Calculations with PBE in GPAW are made one candidate at a time, to find which of 13 films with (001) faces that contain tungsten has a surface energy of 4.3 J/m², within 0.1 J/m².

Earlier calculations already give the mean nearest-neighbour distance of each candidate, as the table shows.

| candidate | crystal structure | film | mean nearest-neighbour distance (Å) |
|---|---|---|---|
| W(001) | bcc | 14.3 Å | 2.7066 |
| W2MoSi4Ge2(001) | C2 | 20.1 Å | 2.5412 |
| W2MoSi6(001) | C222 | 6.6 Å | 2.5362 |
| NbWMo(001) | Cmcm | 9.1 Å | 2.7082 |
| WMo6(001) | C2/m | 15.7 Å | 2.6542 |
| NbW2(001) | I4/mmm | 19.4 Å | 2.7336 |
| WMo(001) | P2_1/m | 10.4 Å | 2.6213 |
| W3Mo4(001) | C2/m | 5.2 Å | 2.5681 |
| WGe2(001) | I4/mmm | 4.1 Å | 2.6756 |
| V2WGe6(001) | C222 | 19.9 Å | 2.5636 |
| PdWSi(001) | Pnma | 14.9 Å | 2.4609 |
| W5Mo2(001) | C2/m | 15.8 Å | 2.6728 |
| WMo2Si6(001) | C222 | 13.2 Å | 2.5235 |

For films with (001) faces that contain tungsten, earlier calculations suggest that the surface energy is mostly higher when the mean nearest-neighbour distance is larger. The choice of candidates follows that trend.

The search starts with WMo(001), which gives 3.0 J/m². To bring the value up, a crystal with a larger mean nearest-neighbour distance is chosen: NbWMo(001), at 2.7082 Å. It gives 2.8 J/m². Against expectation, NbWMo(001) lands further from the target. Clearly mean nearest-neighbour distance alone does not decide the outcome, and the search continues. Since the value is below the target, NbW2(001) follows, its mean nearest-neighbour distance of 2.7336 Å being larger. It returns 4.3 J/m². That matches the target of 4.3 J/m², so this crystal is the one sought.